From 12 crystals of three elements, a crystal is to be identified whose minimum direct gap is 6.104 eV, within 0.200 eV. The minimum direct gap is obtained one candidate at a time from PBE0@PBE calculations in GPAW. All calculations use crystal structures that had previously been relaxed with PBE.

The table below lists the mean atomic mass of each candidate, which is already known.

| candidate | structure | mean atomic mass (u) |
|---|---|---|
| SiSn3O8 | C2/m | 43 |
| AlGa2N3 | Cc | 35 |
| BaSr3F8 | Pm-3m | 46 |
| Al2GaP3 | I-4m2 | 36 |
| ZnSiO3 | Ibam | 28 |
| YTaO4 | Pbcn | 56 |
| Ga3InP4 | P3m1 | 56 |
| MgSiO3 | C2/c | 20 |
| Zn2TeSe | R3m | 84 |
| InB2N3 | Cm | 30 |
| RuGeS | Pmn2_1 | 69 |
| Ca2PbF6 | P-3m1 | 45 |

The choice is guided by earlier results for crystals of three elements: where the mean atomic mass is higher, the minimum direct gap mostly takes a smaller value.

The search begins with Ga3InP4. Its minimum direct gap is calculated to be 2.097 eV.

To raise the result, the search moves to a lower mean atomic mass: ZnSiO3, with 28 u, gives 6.250 eV.

The search is thus complete: this crystal meets the requirement within the tolerance.